The aim is to find the share of Cd replaced by Hg at which CdTe (zinc blende) has a Debye temperature of 152.7 K, to within 1.0 K. The runs use PBEsol in VASP. Calculations can be done at 0, 25, 50, 75 and 100 % and at no other setting.

Run one is at 75 % and yields 140.9 K. That falls short of the target. A second run at 100 % should show the direction, and it gives 137.4 K.

That moved the wrong way. We switch to the other side and try 50 %, which gives 144.8 K. The last step helped but fell short, so we go on to 25 %, which gives 152.3 K. This meets the target, and we stop.